We look for the pressure that brings the lattice parameter c of WMo6C7 (P-6m2) to 19.579 Å within 0.004 Å, calculating with PBEsol in GPAW. Within this protocol, a run can be made at each of 0, 2, 4 and 6 GPa, and at no setting outside this list.

At 4 GPa, the starting point, the calculation gives 19.605 Å.

The present result is too high, and pressure usually shortens the lattice parameters. This points to 6 GPa as the next setting. There the value comes out at 19.578 Å. That is within the tolerance, and no further run is needed.